## Setting the biaxial strain in its plane to reach a chosen mean nearest-neighbour distance in PbO (single layer)

The task is to set the biaxial strain in its plane so that the mean nearest-neighbour distance of PbO (single layer) is 2.3734 Å, give or take 0.0008 Å. We use MACE-MPA-0 calculations in MACE. Only the following settings are possible for the runs: 0, +0.5, +1 and +1.5 %.

We begin with a run at 0 %. It gives 2.3580 Å. It is known that stretching a crystal usually moves its atoms apart. The current value is too low, so the next setting was +1 %. This run gave 2.3680 Å. A linear estimate from the last two runs gives about +1.54 %. The closest setting we have is +1.5 %. The run there gives 2.3730 Å. This result is within the tolerance. The search took three runs in total.